**Finding the thickness of a film with (110) faces that gives CdS (zinc blende) a chosen minimum direct gap**

The minimum direct gap of CdS (zinc blende) is to be brought to 1.478 eV, within 0.010 eV, by choosing the thickness of a film with (110) faces. PBE calculations in VASP are used. The possible settings are 6.3, 8.4, 10.5 and 12.6 Å. Values between them were not calculated.

At 6.3 Å, the first result is 1.749 eV.
A result that is too high at an extreme setting leaves settings on one side only. The search therefore continued with 8.4 Å. This run gave 1.667 eV.
The target is still further on. The next run is made at 10.5 Å. It gives 1.555 eV.
The direction was right, but the step was too short. A run at 12.6 Å follows. The result is 1.482 eV.
With 1.482 eV at 12.6 Å, the target is met. The search used four runs.